I looked for the biaxial strain in the (0001) plane at which ScAl2GaN4 (P3m1) has a minimum direct gap of 3.164 eV, within 0.005 eV. The runs used PBE in GPAW 26.7.0. The structures were relaxed first, with PBEsol. These calculations used them as they were. Keep in mind that the settings are limited to -1.5, -0.75, 0, +0.75 and +1.5 %.

I began with a run at 0 %. It came out at 3.109 eV.

That was below the target, and one run can't show the direction. A second run at −1.5 % gave 3.034 eV.

Drawing a straight line through the last two points gives about +1.10 %. The closest I could run was +0.75 %, which gave 3.150 eV.

That went the right way, but not far enough. Next was +1.5 %, further on. It gave 3.163 eV.

This lies within the tolerance of the target. The search took four runs.